Target minimum direct gap: a search among crystals of space group R-3m

Candidates: 10 crystals of space group R-3m. Wanted: a minimum direct gap of 4.181 eV, tolerance 0.100 eV. The minimum direct gap is computed candidate by candidate with PBE0 in VASP. The crystal structures were relaxed beforehand with PBE. Candidates and their known mean atomic mass:

```
candidate,mean atomic mass (u)
LiCoO2,24
CsAgF2,70
V2O5,26
SnPbTe2,145
Si4Ge,37
ScInN2,47
CuAg3Br2Cl2,77
CsAuF2,92
PbSnS2,98
Al4C3,21
```

Among crystals of space group R-3m, a higher mean atomic mass mostly goes with a smaller minimum direct gap. This is known from earlier results. The search uses it to pick candidates. Starting candidate: CuAg3Br2Cl2, with 2.428 eV. The result is below the target. LiCoO2 has a lower mean atomic mass (24 u) and is tried next. It gives 4.944 eV. By a straight line through the last two points, the target lies at a mean atomic mass of about 40 u. The next pick is Si4Ge (37 u), which gives 2.543 eV. A straight line through the last two results puts the target at a mean atomic mass of about 28 u. V2O5 comes nearest among those left, at 26 u. It gives 4.084 eV. This crystal fits. The search is complete after four runs.